This page records a search among 12 crystals that contain platinum for a volume per atom of 15.61 Å³ (tolerance 0.20 Å³). Each candidate was calculated individually with MACE-MPA-0 as implemented in MACE 0.3.16. The table below lists the mean atomic mass of each candidate, which is already known.

| candidate | structure | mean atomic mass (u) |
|---|---|---|
| Fe3CoNi5Pt3 | Pmm2 | 92 |
| CoPtSi4 | P4/mmm | 61 |
| CoPtIr2Si4 | Pm | 94 |
| Pt6SiGeSn | P-6 | 154 |
| PtMo3 | Pm-3n | 121 |
| MnFePdPt | Pmmm | 103 |
| Hf2FePt3 | R-3m | 166 |
| Fe3Ni5Pt3Ir | Pmmm | 103 |
| Eu3In4Pt4 | I-43m | 154 |
| Fe6PtGe | P4/mmm | 75 |
| Ni4Pt3SiGe3 | P3m1 | 97 |
| Pd2PtIrSi2Ge2 | Pm | 100 |

The selection is guided by earlier results for crystals that contain platinum: in these, a higher mean atomic mass mostly goes with a larger volume per atom.

1. For Eu3In4Pt4, the first candidate, the calculated volume per atom is 25.55 Å³.
2. The value lies above the target. CoPtSi4, whose mean atomic mass is lower at 61 u, is therefore calculated next and gives 14.55 Å³.
3. Linear estimate from the last two results: a mean atomic mass of about 70 u. The closest remaining candidate is Fe6PtGe, at 75 u. It gives 12.63 Å³.
4. Against the rule of thumb, Fe6PtGe takes the result further from the target. This indicates that the mean atomic mass does not account for everything, and the search is continued. To raise the result, a candidate with a higher mean atomic mass is needed. Fe3Ni5Pt3Ir, at 103 u, gives 12.92 Å³.
5. The next candidate is PtMo3, selected for its higher mean atomic mass of 121 u, since the previous value was too low. Its result is 15.74 Å³.

The result falls within the tolerance, so this crystal is the one that was looked for, and the search ends after five runs.